Finding the pressure that gives AlGaIn2O6 (R3) the wanted minimum direct gap

Calculations with the unnamed plane-wave code at the r2SCAN level are employed to determine the pressure at which the minimum direct gap of AlGaIn2O6 (R3) equals 3.114 eV within 0.010 eV. Because runs can be performed only at 0, 2.5, 5, 7.5 and 10 GPa, the discussion that follows is confined to these settings.

The first run, at 0 GPa, gives 2.902 eV. A value that is too low at the very end of the range leaves only the settings on one side to be tried, and the search accordingly moved to 2.5 GPa, where the result was 2.980 eV. Linear estimation from the two most recent results places the target near 6.8 GPa. The closest setting on offer is 7.5 GPa, where the result is 3.117 eV. This value is within the tolerance of the target, so no further runs were needed, and the search was complete after three runs.